### PbS (rock salt): search over share of Pb replaced by Sr for a target band gap

Target for PbS (rock salt): a band gap of 0.73 eV, within 0.10 eV. I change the share of Pb replaced by Sr and calculate each setting with PBEsol in Quantum ESPRESSO 7.5. My runs have to be done at one of 0, 25, 50, 75 and 100 %.

I started at 0 % and got 0.19 eV. My starting point was already at the end of the range, and the result there was too low. That leaves only one direction to go, so the next run was 25 %, which gave 0.30 eV. Closer, but not there yet. Going further in the same direction, 50 % gives 0.75 eV. Good enough: the result is within tolerance, and I made three runs in total.

Here are all the runs described above, in the order I made them.

```
share replaced (%)	band gap (eV)
0	0.19
25	0.30
50	0.75
```